Finding the thickness of a film with (110) faces that gives ZnS (zinc blende) a chosen electron affinity

We want to find the thickness of a film with (110) faces at which ZnS (zinc blende) has an electron affinity of 3.71 eV, give or take 0.02 eV. To get there we run PBE calculations in VASP 6.6.1. The settings we can run are 3.9, 5.8, 7.7 and 9.6 Å, and those are the only ones available to us.

At 3.9 Å, our first calculation comes out at 3.31 eV. Starting at the edge of the available settings gave a value below what we want. Nothing lies past that edge, so the search can only continue inward, with 7.7 Å. That run gives 3.67 eV. The direction was right, the step was too small. So we continue to 9.6 Å and get 3.72 eV. That falls within the tolerance, so we are done.